Which of 13 crystals of three elements has a mean nearest-neighbour distance of 1.6928 Å, within 0.0500 Å? The mean nearest-neighbour distance is calculated for one candidate at a time with r2SCAN+D3(BJ) in VASP. For each candidate the mean atomic mass is known beforehand:

```
candidate  structure  mean atomic mass (u)
Cd2SO4          P2/c                 45.84
InBi3S6         R-3m                 93.41
LiAuSb         P-43m                108.56
AlB3As4         Pmm2                 44.89
MoSeS             Cm                 68.99
Cd2TeS         P-4m2                 96.12
Mg2H2O3        P-3m1                 14.09
HfTaTe4         P2/m                144.97
AlB2N3         P-4m2                 15.10
GePbP2          P3m1                 85.44
ScInTe3         P3m1                108.52
Ga8P3N5         P3m1                 45.05
MgSnO2          Pmm2                 43.75
```

Earlier results for crystals of three elements show that those with a higher mean atomic mass mostly have a larger mean nearest-neighbour distance, which guides the choice of candidates.

Calculation begins with Mg2H2O3, whose mean nearest-neighbour distance is 1.4362 Å. Too low, so the search turns to a higher mean atomic mass, choosing MgSnO2 (43.75 u), which gives 2.0331 Å. The last two results, joined by a straight line, point to a mean atomic mass near 26.84 u. Among those left, AlB2N3 at 15.10 u is closest, and it gives 1.6585 Å. This crystal meets the criterion, and the search concludes after three runs.